# Which of the crystals that contain lithium came closest to the wanted band gap

Which of 9 crystals that contain lithium had a band gap of 7.15 eV, within 0.20 eV? To find out, we calculated the band gap of one candidate at a time, using HSE06 in VASP. As a first step, done beforehand, the crystal structures had been relaxed with PBEsol. The mean atomic mass of each candidate was known beforehand and is listed below.

```
candidate	mean atomic mass (u)
Li2WPbO6 (P4/m)	50.09
Cs2LiInCl6 (R-3m)	60.03
LiF (rock salt)	12.97
Cs2LiGaCl6 (R-3m)	55.52
Li2ScRhO4 (P-3m1)	28.22
Li2HgSiTeSe3 (Cc)	75.88
LiSbTe2 (R-3m)	95.97
LiCrS2 (C2/m)	30.76
NaLiCl2 (P4/mmm)	25.21
```

Among crystals that contain lithium, a higher mean atomic mass had mostly gone together with a smaller band gap in earlier results. This pattern helped us decide which candidate to try.

We began with LiCrS2 and obtained a band gap of 2.11 eV. The result was below the target. We therefore picked LiF, with a lower mean atomic mass of 12.97 u, and got 11.56 eV. The last two results defined a straight line, which met the target at a mean atomic mass of about 21.27 u. We chose NaLiCl2 (25.21 u) as the closest match and obtained 7.03 eV. This was the crystal we had been looking for, so the search stopped here.